Finding the biaxial strain in its plane that gives In2TeSe (single layer) a chosen mean nearest-neighbour distance

Here the biaxial strain in its plane serves as the setting to be tuned. The goal is a mean nearest-neighbour distance of 2.7400 Å for In2TeSe (single layer), within 0.0009 Å, as calculated with PBEsol in VASP 6.6.1. Only the settings 0, +0.75, +1.5 and +2.25 % are accessible in the calculations.

The first run, at 0 %, gives 2.7335 Å. The value obtained so far was too low. It is known that stretching a crystal usually moves its atoms apart. The next run therefore used +1.5 %, on the side this points to. It gave 2.7456 Å. A straight line through the last two runs reaches the target at about +0.81 %. The nearest available setting is +0.75 %, which gives 2.7394 Å. This result lies within the tolerance, so the search ends here.